The aim here is to find the thickness of a film with (10-10) faces at which the band gap of AlN (wurtzite) reaches 2.89 eV, within 0.01 eV. This is done with calculations using LDA in CP2K. Only a fixed set of settings is available for the runs, namely 8.1, 10.8, 13.5 and 16.2 Å.

A first run is made at 13.5 Å, and it gives 2.95 eV.
This is too high, and one run alone does not show which way to go, so a second run is made at 8.1 Å. It gives 2.78 eV.
With the target between the results for 8.1 Å and 13.5 Å, the setting 10.8 Å is tried next. It gives 2.90 eV.
The result is within the tolerance, so the search is complete after three runs.